The question: at which share of S replaced by Se does the lattice parameter c of SnS2 (CdI2 type) reach 6.128 Å, within 0.010 Å? We answer it with r2SCAN+rVV10 calculations in the unnamed plane-wave code. Runs are possible only at 0, 12.5, 50, 87.5 and 100 %.

At 87.5 %, the first run gives 6.208 Å. The result lies above the target. To see which way to move, we run at 12.5 %. The value there is 6.012 Å.

Draw a straight line through the last two points. It hits the target near 57 %. The next run is at 50 % and gives 6.125 Å. This is within the tolerance. The search ends after three runs.

Below are all the runs from above. They appear in the order in which they were made.

```
share replaced (%),c (Å)
87.5,6.208
12.5,6.012
50,6.125
```